The aim is to find the share of W replaced by Ta at which the density of W2Mo (Fmmm) reaches 16.135 g/cm³, within 0.070 g/cm³. Calculations with PBEsol in GPAW 26.7.0 answer this. Only the settings 0, 25, 50, 75 and 100 % were available for the runs.

A first calculation at 0 % returns 16.482 g/cm³. Since the first setting lies at one end of the range, a result that is too high leaves only one side open. The search moves to 25 %. This run gives 16.140 g/cm³. The result is within the tolerance. No further runs are needed.